The question was which of 10 crystals that contain phosphorus comes to a Young's modulus of 87.33 GPa, within 6.00 GPa. I calculated the Young's modulus one candidate at a time with PET-OMat-S in UPET 0.3.1. From earlier calculations, the mean nearest-neighbour distance of each candidate is already known, as the table below shows.

| candidate | mean nearest-neighbour distance (Å) |
|---|---|
| Al7As6P (R3m) | 2.4588 |
| Ca4P2O (I4/mmm) | 2.5360 |
| GaIn3Sb2AsP (Pm) | 2.6000 |
| Ga2InBi2P (P3m1) | 2.6382 |
| MnCrGeP (P3m1) | 2.3372 |
| Al3In2As3P2 (R3m) | 2.4596 |
| AlIn2As2P (Imm2) | 2.5031 |
| AlIn5As3P3 (Cm) | 2.5578 |
| TaCrMo2P4 (Pmm2) | 2.4296 |
| InB4P5 (Cm) | 2.0299 |

Since earlier results for crystals that contain phosphorus show that a larger mean nearest-neighbour distance mostly comes with a lower Young's modulus, I let this guide the choice.

I started with AlIn2As2P, whose Young's modulus came out at 77.69 GPa.

The value fell short, so I went on to Al3In2As3P2, whose mean nearest-neighbour distance of 2.4596 Å is smaller. It came out at 87.64 GPa.

That matches 87.33 GPa, so this crystal is the one the search was after.